Which of 9 crystals of space group R-3 has a band gap of 3.0 eV, within 0.1 eV? Calculations with vdW-DF-cx in SIESTA answer this, one candidate at a time. As a starting point, the following table lists the mean nearest-neighbour distance for each candidate, as known from earlier calculations.

\begin{tabular}{lr}
\hline
candidate & mean nearest-neighbour distance (Å) \\
\hline
BaTiO3 & 2.06 \\
LiMo6Se8 & 2.56 \\
LiAsF6 & 1.83 \\
LiSbO3 & 2.04 \\
TaPb2BiO6 & 2.15 \\
ScCu3Se3 & 2.47 \\
LiAsO3 & 1.89 \\
ZrTiTa12 & 2.83 \\
SiSn3O8 & 1.93 \\
\hline
\end{tabular}

Earlier results for crystals of space group R-3 show that those with a larger mean nearest-neighbour distance mostly have a smaller band gap. This guides the choice among the candidates. For the first candidate, LiAsF6, the band gap is found to be 4.5 eV. Being too high, this points towards a larger mean nearest-neighbour distance. The candidate TaPb2BiO6, with a mean nearest-neighbour distance of 2.15 Å, gives 1.9 eV. On a linear estimate from the last two results, the target corresponds to a mean nearest-neighbour distance of roughly 2.01 Å. The closest remaining candidate is LiSbO3, at 2.04 Å, which yields 2.4 eV. Since the result falls short of the target, we turn to a smaller mean nearest-neighbour distance and take LiAsO3, with 1.89 Å, which gives 3.0 eV. This meets the target 3.0 eV within the tolerance, and the search among the crystals concludes after four runs.